Target: density of states near the Fermi level of 1.349 states/eV per atom ± 0.050 states/eV per atom among 10 films that contain palladium. Candidates are calculated one by one with WC in SIESTA.

Earlier calculations give the mean nearest-neighbour distance of each candidate:

| candidate | crystal structure | film | mean nearest-neighbour distance (Å) |
|---|---|---|---|
| AgPdRh2(110) | – | 8 Å, Ag at the surface | 2.647 |
| PdPtRh2(110) | – | 8 Å, Pt at the surface | 2.674 |
| VPd3(100) | I4/mmm | 3.8 Å | 2.527 |
| FePdRh2(110) | – | 8 Å, Fe at the surface | 2.581 |
| PdRh(110) | – | 8 Å, Pd at the surface | 2.655 |
| LiPd2Sb(110) | Heusler | 4.5 Å | 2.653 |
| PdSi(001) | Pnma | 9.3 Å | 2.429 |
| PdPtSiGe(100) | Pmn2_1 | 3.6 Å | 2.438 |
| TiPdSi2(010) | P2_1/m | 5.3 Å | 2.440 |
| PdS2(010) | Pbca | 8.4 Å | 2.164 |

Among films that contain palladium, a larger mean nearest-neighbour distance has mostly gone with a higher density of states near the Fermi level in earlier results. The search uses this to pick candidates. The first candidate is VPd3(100). Its density of states near the Fermi level comes out as 1.191 states/eV per atom. To bring the value up, AgPdRh2(110) is chosen for its larger mean nearest-neighbour distance (2.647 Å). Result: 1.684 states/eV per atom. Linear estimate: target near mean nearest-neighbour distance 2.565 Å. FePdRh2(110), at 2.581 Å, is closest among those left and gives 1.332 states/eV per atom. That is within the tolerance around the target of 1.349 states/eV per atom, so this crystal is the answer. The search took three runs.